At which share of Sc replaced by Al does the volume per atom of ScN (rock salt) come to 10.866 Å³, within 0.100 Å³? Calculations with PBEsol in Quantum ESPRESSO are used to answer this. Runs are possible at 0, 25, 50, 75 and 100 % only, so the answer has to be one of these settings.

A first run is made at 25 % and gives 10.566 Å³.
A second run at 75 % is needed, because the value is too low and one point alone does not show the direction. It gives 9.175 Å³.
Moving the wrong way, the value drifted from the target, so the search turns to 0 %, which gives 11.124 Å³.
Between 0 % and 25 %, two neighbouring settings, the result passes through 10.866 Å³, but neither one lies within the tolerance. The nearest result is 11.124 Å³ for 0 %. A straight line between them would reach the target at roughly 12 %.